This search looks for the pressure at which the lattice parameter a of GaB3N4 (Imm2) hits 2.638 Å to within 0.001 Å, using r2SCAN+D3(BJ) as implemented in VASP. Runs are possible only at 0, 2, 4, 6 and 8 GPa.

Our first setting is 0 GPa. It gives 2.645 Å.

The value so far is too high. Since pressure usually shortens the lattice parameters, the next setting to try is 2 GPa, which gives 2.638 Å.

This is close enough to the target of 2.638 Å, and the search stops after two runs.